Among 13 crystals that contain zinc, one with a mean nearest-neighbour distance of 2.46 Å, within 0.04 Å, is sought. Each candidate gets a separate r2SCAN calculation in GPAW. The table lists the known mean atomic mass of each candidate.

| candidate | structure | mean atomic mass (u) |
|---|---|---|
| NaZnCO3F | P-6m2 | 23.91 |
| CsZn4Bi2As | P4/mmm | 110.91 |
| ZnSiN2 | Pna2_1 | 30.37 |
| ZnPbSe2 | P-4m2 | 107.63 |
| ZnCo2Ge | Heusler | 63.97 |
| ZnSiO3 | R-3c | 28.29 |
| MgZn3Se2S2 | Cmm2 | 55.31 |
| ZnAlPSe | R3m | 50.58 |
| Hf2ZnCdO6 | R3 | 63.08 |
| Zn2CdTe3 | C222_1 | 104.33 |
| Mg4ZnO5 | I4/m | 24.26 |
| MgZnSe2 | P3m1 | 61.91 |
| ZnPbTe2 | P-4m2 | 131.94 |

In earlier results for crystals that contain zinc, those with a higher mean atomic mass mostly have a larger mean nearest-neighbour distance. The choice of candidate follows this trend.

The first candidate is ZnSiO3, with a mean nearest-neighbour distance of 1.69 Å.

A higher mean atomic mass should raise the result, so Zn2CdTe3 (104.33 u) follows and gives 2.67 Å.

Since the result lies above the target, ZnCo2Ge comes next, with a lower mean atomic mass of 63.97 u. Its value is 2.46 Å.

That matches the target of 2.46 Å, so this is the crystal sought. The search ends after three runs.